Finding a target effective electron mass among crystals of space group R3m

We look for a crystal with an effective electron mass of 0.6 mₑ, allowing 0.1 mₑ, among 10 crystals of space group R3m. One candidate at a time is calculated with WC in SIESTA 5.4.2. The crystal structures were relaxed beforehand with PBE, a different method from the one used for the values here. The table below lists the minimum direct gap of each candidate, taken from earlier calculations.

```
candidate,minimum direct gap (eV)
TiSi4C5,1.4
AlInCdO4,1.0
Zn5Te3Se2,0.6
Al2In3As2P3,0.5
Ca2ClF3,5.9
SiGe,0.7
YSc2In2N5,1.7
Si4GeC5,3.3
BaPbSeS,1.7
Si4PbC5,1.1
```

Earlier data on crystals of space group R3m show a tendency that helps here. Those with a larger minimum direct gap mostly also have a larger effective electron mass, and the next candidate is chosen accordingly.

We begin with Si4GeC5. Its effective electron mass comes out as 0.4 mₑ. The result falls short, and the next choice is Ca2ClF3, whose minimum direct gap of 5.9 eV is larger. It yields 0.6 mₑ. That is within the tolerance of the target, and this crystal is the one we wanted.